The strain along [11-20] under uniaxial stress at which Si3Ge5 (P3m1) attains a transverse strain of −0.189 %, within 0.020 %, is sought through calculations with PBE in GPAW. The runs are restricted to -1, -0.5, +0.5 and +1 %.

The first run, at −1 %, gives 0.181 %.

The result is too high, and because a crystal that is stretched in one direction usually shrinks across it, the correction points toward −0.5 %. The run there gives 0.090 %.

By a straight line through the two latest runs, the target lies at about +1.03 %, so +1 % is next, giving −0.181 %.

As this lies within the tolerance, no further runs are needed. The search took three runs.